For HfS2 (CdI2 type), the mean nearest-neighbour distance depends on the share of Hf replaced by Sn. The aim is to find the setting that gives 2.5992 Å within a tolerance of 0.0030 Å, and rVV10 calculations in VASP 6.6.1 are used for this. Only a limited set of settings is available for the calculations, namely 0, 25, 50, 75 and 100 %.

A first run is made at 0 %, and a value of 2.5674 Å is obtained. The value from the first run, made at a limiting setting, is too low. The search is thus confined to one side, and 50 % is tried next, giving 2.5825 Å. The target has been approached but not reached. Continuing in the same direction, 75 % is chosen, and 2.6013 Å is obtained. The target of 2.5992 Å is thus met at 75 %, where 2.6013 Å is obtained. In all, three runs were needed.